Choosing the share of P replaced by As that gives AlIn4SbP4 (I-4) a wanted volume per atom

The question is at which share of P replaced by As the volume per atom of AlIn4SbP4 (I-4) reaches 27.672 Å³, within 0.100 Å³. Calculations with PBEsol+D3 in SIESTA 5.4.2 answer it. The only settings that can be computed are 0, 25, 50, 75 and 100 %.

The first run is at 100 %. It gives 28.046 Å³. With the starting setting at the edge of what is available and its result above the target, the search can only proceed in one direction. It moves to 75 %, where the calculation returns 27.441 Å³. No available setting meets the target. The results for 75 % and 100 % lie on either side of 27.672 Å³. Both miss the tolerance. The closest is 75 %, which gives 27.441 Å³. Straight-line interpolation puts the target at about 85 %.